**Searching crystals of space group Pm for a chosen density of states near the Fermi level**

Candidate by candidate, LDA calculations in SIESTA 5.4.2 test 9 crystals of space group Pm for a density of states near the Fermi level within 0.010 states/eV per atom of 0.365 states/eV per atom. All calculations start from crystal structures that PBE+D3(BJ) has already relaxed.

For each candidate, the table lists the mean atomic mass, which is known beforehand.

| candidate | mean atomic mass (u) |
|---|---|
| TiSnSe3S | 73 |
| GaAgSeS | 72 |
| Hf2Te3S3 | 104 |
| VSnSe2S2 | 65 |
| NbVS4 | 45 |
| HfTaTe2Se2 | 129 |
| TaMoS4 | 68 |
| ZrHfTe2S2 | 98 |
| ZrHfTe2Se2 | 114 |

Earlier results for crystals of space group Pm show that those with a higher mean atomic mass mostly have a lower density of states near the Fermi level. This trend guides the choice of candidates.

The first candidate is NbVS4, and its density of states near the Fermi level comes out at 0.953 states/eV per atom. To bring the value down, we try ZrHfTe2Se2, with a mean atomic mass of 114 u, which is higher. It returns 0.210 states/eV per atom. A straight line through the last two results puts the target at a mean atomic mass of about 100 u. Of the remaining candidates, ZrHfTe2S2 comes nearest with 98 u, and it gives 0.219 states/eV per atom. Too low. We turn to GaAgSeS, whose mean atomic mass is lower at 72 u, and obtain 0.362 states/eV per atom. This crystal fits the target, and the search finishes after four runs.